**Finding the pressure that gives Zn3SeS2 (P6_3mc) a chosen minimum direct gap**

We vary the pressure for Zn3SeS2 (P6_3mc). The goal is a minimum direct gap of 2.81 eV, within 0.02 eV. The calculations use MN15-L in VASP 6.6.1. The crystal structures were relaxed beforehand with PBEsol. The runs are limited to 0, 2, 6 and 8 GPa.

The first setting tried is 0 GPa. It yields 2.51 eV.

The first run used the setting at one end of the range, and its result was too low. Only settings on one side of it are left. The next run uses 6 GPa. It gives 2.80 eV.

The tolerance is met. The search took two runs in total.